The question to be answered is at which biaxial strain in the (001) plane the density of Li4CrFe3O8 (P2/m) reaches 4.288 g/cm³, within 0.007 g/cm³. It is answered by calculations with CHGNet 0.3.0 in the chgnet package. It is assumed that runs are possible at -2.4, -1.6, -0.8 and 0 % and at no other settings.

The search is begun at 0 %, where 4.134 g/cm³ is found. It is known that stretching a crystal usually lowers its density. With the current value too low, the setting is therefore moved to −0.8 %, and 4.179 g/cm³ is obtained. The linear estimate from the last two runs is about −2.74 %. Since −2.4 % is the nearest available setting, it is chosen, and it gives 4.284 g/cm³. The required value, 4.288 g/cm³, is reproduced within the tolerance, and the search is concluded.

In the table that follows, the runs are reproduced in the sequence in which they were carried out.

| strain (%) | density (g/cm³) |
|---|---|
| 0 | 4.134 |
| −0.8 | 4.179 |
| −2.4 | 4.284 |